At which share of Hf replaced by Zr does the volume per atom of HfC (rock salt) come to 12.857 Å³, within 0.030 Å³? This was determined from PBE+rVV10L calculations in VASP 6.6.1. Within this study, runs can be made at 0, 25, 50, 75 and 100 % and at no other setting.

Starting from 100 %, we obtain 12.984 Å³. 75 % was tried next, because the first run, made at the end of the range of settings, gave a value that was too high and left candidates on one side only. It gave 12.854 Å³. No further settings were tried, as this value falls within the tolerance. The search thus required two runs. The interpolated setting for exactly 12.857 Å³ is about 75.6 %.